The question is which share of S replaced by Se brings the density of CdS (zinc blende) to 4.82 g/cm³, within 0.04 g/cm³. It is answered by PBE calculations carried out with VASP. Runs are available at 0, 25, 50, 75 and 100 % and at no intermediate or further settings.

At 50 %, the first calculation gives 5.00 g/cm³. This is too high. Since one run does not show which direction to go, a second run is made at 100 %. It gives 5.33 g/cm³.

A linear estimate based on the last two runs gives 23 %. This is rounded to the nearest available setting, 25 %, which gives 4.81 g/cm³. This is sufficiently close to the target of 4.82 g/cm³, so the search ends after three runs.